### Which of the crystals of four elements reaches a wanted formation energy

Here I try to find, out of 13 crystals of four elements, one whose formation energy is −2.2738 eV/atom within 0.1000 eV/atom. Each candidate is calculated separately with r2SCAN in VASP. The table gives the mean nearest-neighbour distance of each candidate, taken from earlier calculations.

| candidate | structure | mean nearest-neighbour distance (Å) |
|---|---|---|
| Ge4TeSeS2 | I-4m2 | 2.706 |
| BeAg2SnS4 | I-42m | 2.277 |
| Si5Ge4Sn3C4 | P3m1 | 2.166 |
| BaTiPb2O6 | P4mm | 2.124 |
| Si12GeSnC10 | Amm2 | 1.944 |
| Nb2VCN2 | I4mm | 2.114 |
| TiVSiGe | Pmmn | 2.520 |
| AlGa4P4N | Cm | 2.190 |
| MgZnSiO4 | Cm | 1.731 |
| Zr2TiNbN2 | Amm2 | 2.152 |
| TiTaNbN3 | P3m1 | 2.157 |
| HfTiTaO6 | Imm2 | 2.109 |
| TiTaWC | P-6m2 | 2.324 |

Earlier results for crystals of four elements show that those with a larger mean nearest-neighbour distance mostly have a higher formation energy. I used this to choose among the candidates. For HfTiTaO6, the first candidate, I get −3.2453 eV/atom. That is too low, so I take a crystal with a larger mean nearest-neighbour distance next: TiTaWC, with 2.324 Å. It gives −0.2946 eV/atom. A straight line through the last two results puts the target at a mean nearest-neighbour distance of about 2.180 Å. Of the remaining candidates, AlGa4P4N comes nearest (2.190 Å), and it gives −0.5238 eV/atom. Since the value is above the target, I choose BaTiPb2O6, whose mean nearest-neighbour distance is smaller at 2.124 Å. Its result is −2.2377 eV/atom. So this crystal is the one I was looking for, found after four runs.